Which of these 11 crystals that contain iron has a net spin moment per atom of 0.29 μB, within 0.04 μB? We find out by calculating one candidate after another with PBE in VASP. From earlier calculations, the volume per atom of each candidate is already known:

| candidate | volume per atom (Å³) |
|---|---|
| Fe2IrB2 (Pnnm) | 9.62 |
| Fe2NiPtB2 (Fmm2) | 9.95 |
| Fe3Ni2AgPt6 (C2/m) | 14.31 |
| FeN (NiAs type) | 8.08 |
| Ca2Fe2Ge (C2) | 20.62 |
| ZrHf4FeAs9 (P4/n) | 18.61 |
| LaFe4B4 (P4_2/n) | 10.68 |
| SrFeGe (Cmcm) | 24.31 |
| FeNi3 (Pmmn) | 11.09 |
| MgFeO3 (R-3) | 9.71 |
| Ti4Fe6CoGe6 (Im-3m) | 13.36 |

For crystals that contain iron, earlier results point one way: a larger volume per atom mostly comes with a smaller net spin moment per atom. The choice of candidate follows this. Fe2IrB2 first. Its net spin moment per atom is 0.78 μB. Since that is too high, we pick a crystal with a larger volume per atom, namely Ti4Fe6CoGe6 at 13.36 Å³. It gives 0.30 μB. This is the crystal that was sought, with a value matching 0.29 μB.